**Finding a crystal with a given gap between filled and empty levels among nitrogen-doped crystals that contain oxygen**

Among 9 nitrogen-doped crystals that contain oxygen, we looked for one with a gap between filled and empty levels of 0.312 eV, allowing 0.010 eV, and evaluated the candidates one by one with LDA in the unnamed code.

The table below lists the distance to the site's neighbours of each candidate, as known from earlier calculations.

```
candidate	crystal structure	defect	mean distance to neighbours (Å)
SiO2	P4_2/mnm	N-doped, cell of 24 atoms	1.786
ZrGeO4	F222	N-doped, +1.5% biaxial strain in the (110) plane, cell of 30 atoms	1.997
ZrO2	P4_2/nmc	N-doped, cell of 24 atoms	2.430
La2O3	C2/m	N-doped, −2.4% biaxial strain in the (10-10) plane, cell of 40 atoms	2.388
ZrTi2Pb3O9	Cm	N-doped, cell of 30 atoms	2.119
LiNbO2	P6_3/mmc	N-doped, cell of 32 atoms	2.065
LaYO3	P-3m1	N-doped, cell of 30 atoms	2.256
Cs2RbTaO8	I-42m	N-doped, cell of 24 atoms	1.355
In2O3	Pbcn	N-doped, cell of 40 atoms	2.207
```

Among nitrogen-doped crystals that contain oxygen, a larger distance to the site's neighbours has mostly gone with a smaller gap between filled and empty levels in earlier results, and this guides which candidate to try.

For N-doped ZrGeO4, the first candidate, the gap between filled and empty levels is 0.156 eV. The result is under the target, so the next choice was N-doped SiO2, with its smaller distance to the site's neighbours of 1.786 Å. It gives 0.309 eV. The result falls within the tolerance, so this is the crystal the search was looking for.